## Selecting from crystals that contain tin by volume per atom

Among 8 crystals that contain tin, we seek a volume per atom of 29.74 Å³, allowing a deviation of 0.90 Å³. Calculations with RPBE in the unnamed code proceed one candidate at a time. Each candidate comes with a known mean atomic mass, listed here.

```
candidate,mean atomic mass (u)
SnTe (rock salt),123
SnSb (rock salt),120
SnO2 (fluorite),50
SnS (zinc blende),75
SnTe3 (Fm-3m),125
SnSe (rock salt),99
SnAs (rock salt),97
SnO2 (Pa-3),50
```

For crystals that contain tin, previous results indicate that mean atomic mass and volume per atom mostly rise together, so that a higher mean atomic mass points to a larger volume per atom. This serves as a guide in the search.

1. The first candidate is SnSe, and its volume per atom comes out as 28.74 Å³.
2. The value lies below the target. We therefore choose SnSb, with a higher mean atomic mass of 120 u, and obtain 30.50 Å³.

This is the crystal the search looks for, and the search ends after two runs.